Thickness of a film with (001) faces as a control on the mean nearest-neighbour distance of TiO2 (rutile)

We sought the thickness of a film with (001) faces at which the mean nearest-neighbour distance of TiO2 (rutile) reached 1.7892 Å to within 0.0020 Å, using LDA calculations in the unnamed plane-wave code. The available runs covered 5.8, 8.8, 11.7 and 14.6 Å and no other settings.

At 11.7 Å, the first result was 1.8019 Å. The value was above the target, and the direction was not yet known, so we tried 5.8 Å next. This gave 1.7782 Å. The target lay between the results at 5.8 Å and 11.7 Å, so the next run was at 8.8 Å, between them. It gave 1.7902 Å. It was within the tolerance, so the search stopped there.